This entry tracks the search for the biaxial strain in the (001) plane that brings the density of PtIrSi2 (Pmn2_1) to 12.044 g/cm³, within 0.030 g/cm³, using PBE calculations in SIESTA. Runs exist for -2, -1, 0, +1 and +2 % and for no other settings.

The first run, at 0 %, gives 12.298 g/cm³. The value so far is too high. Since stretching a crystal usually lowers its density, the next setting to try is +1 %, which gives 12.160 g/cm³. Drawing a straight line through the last two results puts the target near +1.8 %. The nearest setting we can use is +2 %, with a result of 12.024 g/cm³. That is within the tolerance, so the search stops here.